## Finding the pressure at which Li2La2Ti3O10 (I4/mmm) reaches a wanted band gap

Problem: at which pressure does the band gap of Li2La2Ti3O10 (I4/mmm) reach 2.043 eV, within 0.010 eV? I answer this with PBEsol calculations in SIESTA 5.4.2. Runs are only possible at 0, 4, 8 and 12 GPa.

My first calculation is at 0 GPa, and the result is 2.075 eV. Starting from the extreme setting gave a value that is too high, so I move inward to 8 GPa. The result is 1.923 eV.

With the target between the values at 0 GPa and 8 GPa, I go to 4 GPa and find 2.018 eV. No setting meets the tolerance. 0 GPa and 4 GPa are neighbours and bracket the target of 2.043 eV, yet both miss it. I take 4 GPa as the closest, with 2.018 eV, and note that linear interpolation puts the target at about 2.2 GPa.